Screening of crystals that contain antimony for a chosen band gap

The aim is to identify, among 15 crystals that contain antimony, one with a band gap of 1.874 eV (within 0.060 eV), calculating candidates one after another with HSE06@PBE in GPAW. Before these calculations, the structures had been relaxed with PBEsol.

For each candidate, the known mean atomic mass is given in the following table.

| candidate | mean atomic mass (u) |
|---|---|
| CsKAgSbCl6 (P4/nmm) | 61.43 |
| Zn3AgSbO6 (R-3c) | 47.43 |
| Al3Ga3Sb2As2P2 (Pc) | 62.12 |
| Ga3SbAsP (Cm) | 72.80 |
| AuW2SbO8 (P2) | 67.87 |
| Rb3Sb (P6_3/mmc) | 94.54 |
| B2SbAs (R3m) | 54.58 |
| KLiSb2F12 (R-3m) | 32.35 |
| K3Au3Sb2 (R-3m) | 118.97 |
| Ga4SbAsP2 (I-4) | 67.19 |
| AlGaSbAs (Pm) | 73.35 |
| K2TlSbBr6 (Fm-3m) | 88.38 |
| NaSbTe2 (R-3m) | 99.99 |
| Mg3Sb2 (Pn-3m) | 63.29 |
| AlSbN2 (Pmc2_1) | 44.19 |

Since, for crystals that contain antimony, a higher mean atomic mass has mostly been found together with a smaller band gap, this trend served as a guide for the choice.

The search opens with Al3Ga3Sb2As2P2, whose band gap comes out at 1.524 eV. Since the value falls short, a candidate with a lower mean atomic mass comes next. That is B2SbAs (54.58 u), which gives 1.237 eV. The result for B2SbAs moved away from the target, contrary to the rule of thumb, so the mean atomic mass is evidently not all that counts. Since the value is below the target, the next choice is Zn3AgSbO6, whose mean atomic mass is lower at 47.43 u. The result is 1.871 eV. This crystal is therefore the one sought, and the search ends here.